This section determines the biaxial strain in the (001) plane that gives NiAs2 (Pnnm) a mean nearest-neighbour distance of 2.388 Å, within 0.002 Å, from r2SCAN calculations in GPAW 26.7.0. The available settings are limited to 0, +0.75, +1.5 and +2.25 %.

The first run, at 0 %, gives 2.348 Å. So far the result is too low. From physics, stretching a crystal usually moves its atoms apart. This points to +0.75 %, and the run gives 2.361 Å. A linear estimate from the last two runs places the target near +2.31 %. We run the closest available setting, +2.25 %, and obtain 2.389 Å. At +2.25 %, the value of 2.389 Å lies within the tolerance, so the search stops here after three runs.

The table that follows gives each run described above, in chronological order.

| strain (%) | mean nearest-neighbour distance (Å) |
|---|---|
| 0 | 2.348 |
| 0.75 | 2.361 |
| 2.25 | 2.389 |